## Searching crystals that contain rubidium for a given minimum direct gap

Which crystal, of 10 crystals that contain rubidium, reaches a minimum direct gap of 1.20 eV, within 0.10 eV? Candidates are calculated singly with LDA in FLEUR. Structures had been relaxed with PBEsol before these calculations. For every candidate the mean atomic mass is known in advance:

| candidate | mean atomic mass (u) |
|---|---|
| CsRbPb2I6 (P4/mmm) | 139 |
| RbPbBr3 (cubic perovskite) | 106 |
| RbKMg2F6 (P4/mmm) | 29 |
| Rb2HfCl6 (Fm-3m) | 62 |
| RbGeI3 (R3m) | 108 |
| Rb2Te (antifluorite) | 100 |
| Cs3RbI4 (Im-3m) | 124 |
| Rb2O (antifluorite) | 62 |
| RbScSe2 (R-3m) | 72 |
| RbAu3Se2 (P-3m1) | 139 |

In earlier results for crystals that contain rubidium, mean atomic mass and minimum direct gap mostly move in opposite directions. A candidate with a higher mean atomic mass is therefore expected to have a smaller minimum direct gap.

First: RbKMg2F6. Result: 7.24 eV. The result exceeds the target, so a crystal with a higher mean atomic mass follows. CsRbPb2I6, with 139 u, gives 1.18 eV. A match. Search finished after two runs.